Finding a crystal with the wanted elastic constant C11 among crystals of space group P6_3/mmc

The target was an elastic constant C11 of 129.6 GPa, within 20.0 GPa, and the candidates were 9 crystals of space group P6_3/mmc. I calculated them one at a time with PBEsol in Quantum ESPRESSO 7.5. The table below lists the mean nearest-neighbour distance of each candidate, taken from earlier calculations.

| candidate | mean nearest-neighbour distance (Å) |
|---|---|
| LiNbBr3 | 2.498 |
| CaMoN2 | 2.184 |
| ScAgO2 | 2.068 |
| MgCl2 | 2.415 |
| LiNbO2 | 2.110 |
| MgBr2 | 2.582 |
| GaInO3 | 1.990 |
| MgF2 | 1.922 |
| MgI2 | 2.828 |

For crystals of space group P6_3/mmc, a larger mean nearest-neighbour distance had mostly gone with a lower elastic constant C11 in earlier results. I chose candidates with that in mind.

First I calculated CaMoN2. Its elastic constant C11 was 442.0 GPa.

The result was above the target, so the next candidate needed a larger mean nearest-neighbour distance. I chose MgI2 (2.828 Å), which gave 23.5 GPa.

A straight line through the last two results put the target at a mean nearest-neighbour distance of about 2.665 Å. Of the crystals left, MgBr2 came nearest (2.582 Å), and it gave 32.2 GPa.

Since the value was too low, I went for MgCl2, with a smaller mean nearest-neighbour distance of 2.415 Å. It came out at 41.0 GPa.

No untried candidate had a mean nearest-neighbour distance between 2.184 Å and 2.415 Å, which is where the results and the search rule placed the crystal we were after. I closed the search at that point. The closest value came from MgCl2, at 41.0 GPa.